SrSnO3 (Imma): choice of biaxial strain in the (100) plane for a target reflectance at 589 nm

Question: which biaxial strain in the (100) plane brings the reflectance at 589 nm of SrSnO3 (Imma) to 12.2 %, within 0.1 %? Method: r2SCAN in VASP. Only -2, -1, 0, +1 and +2 % can be used as settings.

First run: 11.5 % at 0 %. The result is too low. With only one point, the direction is unknown. A second run at +2 % gives 12.2 %. This is within the tolerance of the target. The search ends.